At which thickness of a film with (111) faces does the minimum direct gap of Cu2O (Pn-3m) reach 0.585 eV, within 0.020 eV? Calculations with PBEsol in SIESTA 5.4.2 answer this. The crystal structures were relaxed beforehand with a different method, r2SCAN. The available settings are 4.8, 7.2, 9.7 and 12.1 Å, and no others.

We begin at 4.8 Å and get 0.816 eV.
Run one used an end setting and came out too high. That leaves settings on one side only. Next is 9.7 Å, which gives 0.529 eV.
Between 4.8 Å and 9.7 Å the target is crossed. The next setting is 7.2 Å. It gives 0.599 eV.
The run at 7.2 Å gives 0.599 eV, which meets the target of 0.585 eV.